This section searches 11 crystals of space group P4/mmm for a longitudinal speed of sound of 3.3 km/s ± 0.1 km/s. Calculations use PBE in the unnamed code, one candidate at a time.

Each candidate is listed with its known mean atomic mass.

```
candidate   mean atomic mass (u)
LaZnPt2                    148.6
K2IrMoO6                    46.2
BaEuO2                      80.3
La2TlCdAg4                 128.3
ZnSnPF                      58.5
LiSn2BiO6                   54.9
SrSn2PbO6                   62.8
KLaSn2O6                    51.1
FeCoNi2                     58.0
KPd2As2                     80.4
Ba2GaSbO6                   56.2
```

For crystals of space group P4/mmm, earlier results indicate that the longitudinal speed of sound is mostly lower where the mean atomic mass is higher. Candidates are selected accordingly.

First calculated: K2IrMoO6, with a longitudinal speed of sound of 7.0 km/s. Since the value is above the target, La2TlCdAg4 is chosen for its higher mean atomic mass (128.3 u). Result: 2.9 km/s. Too low. Next candidate with a lower mean atomic mass: BaEuO2 (80.3 u), result 4.5 km/s. The value is too high. KPd2As2, whose mean atomic mass is higher at 80.4 u, is calculated next and gives 3.3 km/s. With 3.3 km/s, KPd2As2 meets the target of 3.3 km/s after four runs.